The elastic constant C33 of crystals of space group P6_3/mmc: finding a match to a target

The target is an elastic constant C33 of 139 GPa, within 20 GPa, among 11 crystals of space group P6_3/mmc. Each candidate is calculated separately with MACE-MPA-0 in MACE 0.3.16. The mean nearest-neighbour distance of the candidates, taken from earlier calculations, is listed below.

| candidate | mean nearest-neighbour distance (Å) |
|---|---|
| SrAlSn | 2.9469 |
| Nb2SbC | 2.4089 |
| SrLiSn | 3.1315 |
| LaZnPd2 | 2.7815 |
| GaInS3 | 2.4705 |
| WB2 | 1.9365 |
| ZrMoN2 | 2.2113 |
| NbPt3 | 2.8176 |
| Nb3AlC2 | 2.3124 |
| AlInO3 | 1.9541 |
| LuMg2 | 3.2448 |

The choice is guided by earlier results for crystals of space group P6_3/mmc: where the mean nearest-neighbour distance is larger, values of elastic constant C33 are mostly lower.

The first result, for LaZnPd2, is 105 GPa. Too low. Moving to a smaller mean nearest-neighbour distance, the next candidate is Nb2SbC (2.4089 Å), which yields 320 GPa. This is above the target. A candidate with a larger mean nearest-neighbour distance should help, and GaInS3 has one, at 2.4705 Å. Its result is 147 GPa. Being close enough to 139 GPa, this crystal ends the search.